The target is a mean nearest-neighbour distance of 2.543 Å for Zn2HgTe2Se (P3m1), with a tolerance of 0.004 Å. The setting varied is the pressure. Each run uses Stillinger-Weber in LAMMPS. Calculations are available only at 0, 2, 4 and 6 GPa.

The first run is at 0 GPa. It gives 2.605 Å. A result that is too high calls for a change of setting. The change is chosen because pressure usually brings the atoms closer together. 4 GPa is taken next. It yields 2.551 Å. Further in the same direction lies 6 GPa. The run there gives 2.531 Å. No setting meets the tolerance. The target of 2.543 Å falls between the results for 4 GPa and 6 GPa. These two settings are neighbours. 4 GPa comes closest, at 2.551 Å. Linear interpolation puts the target at about 4.8 GPa.